Here we go through 8 crystals of space group Pm-3m, calculating the mean nearest-neighbour distance of one at a time with PBE+rVV10L in VASP, until one reaches 2.3659 Å within 0.0400 Å. The mean atomic mass is already known for every candidate and is listed below.

```
candidate	mean atomic mass (u)
Sn	118.7
SnPb3Te4	156.3
ZnNi3N	51.1
Sc3GaSi	46.5
Sc3GaGe	55.4
Ti3InN4	39.3
Zr3HfC4	62.5
Sc3GaC	43.3
```

Earlier results for crystals of space group Pm-3m show that those with a higher mean atomic mass mostly have a larger mean nearest-neighbour distance. This guides the choice of candidates.

Our first choice is ZnNi3N, with a result of 2.0325 Å.

Too low, so we pick a higher mean atomic mass. For Zr3HfC4, with 62.5 u, we get 2.3425 Å.

The search ends here, since this crystal is the one sought.